We have 10 crystals of space group P-4m2 and want one with a Young's modulus of 118.27 GPa, give or take 10.00 GPa. The Young's modulus is calculated with PBEsol, using VASP 6.6.1, for one crystal at a time.

The table below lists the mean nearest-neighbour distance of each candidate, taken from earlier calculations.

```
candidate   mean nearest-neighbour distance (Å)
B2SbAs                                   2.1408
Be2SeS                                   2.1403
In3CuP2Te2                               2.5546
GeSiC2                                   1.9148
CdHgS2                                   2.5324
ZrHfNi2Sn2                               2.6184
MgHgSe2                                  2.5939
ZrHfN2F2                                 2.2126
SiC3                                     1.6860
In2BiSb                                  2.8537
```

For crystals of space group P-4m2, earlier results give a useful rule: the mean nearest-neighbour distance and the Young's modulus mostly move in opposite directions, so a larger mean nearest-neighbour distance points to a lower Young's modulus. We let this guide the search. For GeSiC2, our first candidate, the calculation gives 394.65 GPa. Since we are above the target, we move to a larger mean nearest-neighbour distance. The candidate is CdHgS2 (2.5324 Å), and it gives 45.64 GPa. The result is below the target, so the next candidate should have a smaller mean nearest-neighbour distance. We take ZrHfN2F2, whose mean nearest-neighbour distance is 2.2126 Å, and get 217.25 GPa. After three runs, the search ends without a match. The results so far, together with the rule that guided the search, place the wanted crystal at a mean nearest-neighbour distance between 2.2126 Å and 2.5324 Å, but none of the untried candidates falls in that range. The closest result was that of CdHgS2, at 45.64 GPa.